# Pressure needed for a given minimum direct gap in K2Te (antifluorite)

For K2Te (antifluorite), the pressure is sought at which the minimum direct gap comes to 2.00 eV (within 0.06 eV). The runs use PBEsol in the unnamed code. Only the settings -2, -1, 0, 0.3, 0.7, 1.5, 3, 5 and 7.5 GPa are available for runs.

First run: −2 GPa, giving 1.69 eV.

With the first run at the edge of the range already too low, the remaining candidates all lie on one side. The next is 0 GPa, with 2.23 eV.

The last two runs give a linear estimate of about −0.85 GPa. At −1 GPa, the nearest available setting, the result is 2.02 eV.

That is within the tolerance. The search stops here, after three runs.